# A target ionisation energy among single layers

Which of 8 single layers has an ionisation energy of 5.16 eV, within 0.10 eV? To find out, I calculated the ionisation energy with HSE06@PBE in GPAW 26.7.0 for one candidate after another. All structures come from an earlier relaxation with rev-vdW-DF2, and I used them as they were. Earlier calculations give the band gap for all candidates. I list them below.

```
candidate    band gap (eV)
Sn2BiSb3Te8            0.9
GeTe                   0.5
PbIF                   3.1
PtSnSe4                1.8
CdPTe3                 1.4
CdSnCl4                3.9
SnSb2Te4               0.8
Ag2ReCl6               2.5
```

I chose candidates using a trend from earlier results for single layers. Within this group, a larger band gap is mostly accompanied by a higher ionisation energy. I calculated CdSnCl4 first. The result was 7.34 eV. The result was above the target, so the next run was CdPTe3, with its smaller band gap of 1.4 eV. It gave 5.42 eV. From a linear estimate through the last two results, the target lies near a band gap of 1.1 eV. The closest remaining candidate is Sn2BiSb3Te8, at 0.9 eV. It gave 4.94 eV. After three runs, I stopped the search without a match. Judging from the results so far and the rule that guided the search, the wanted crystal should have a band gap between 0.9 eV and 1.4 eV, but none of the untried candidates lies in that range. The closest result was that of Sn2BiSb3Te8, at 4.94 eV.